Which biaxial strain in the (0001) plane gives AlInO3 (R3m) the minimum direct gap we want

Goal: find the biaxial strain in the (0001) plane at which the minimum direct gap of AlInO3 (R3m) is 4.36 eV, give or take 0.01 eV. The calculations are done with HSE06@PBE in GPAW 26.7.0. The structures used here come from an earlier relaxation with PBEsol. Only a fixed set of settings is available for runs, namely -1.5, -1, -0.5 and 0 %.

We start at 0 % and get 4.17 eV. With the first run at one end of the range and its value too low, the remaining choices all lie on one side. Running -1 % gives 4.29 eV. A linear estimate based on the last two runs lands at about -1.58 %. The run at the nearest setting, -1.5 %, gives 4.36 eV. With that, the result is inside the tolerance and no further runs are needed.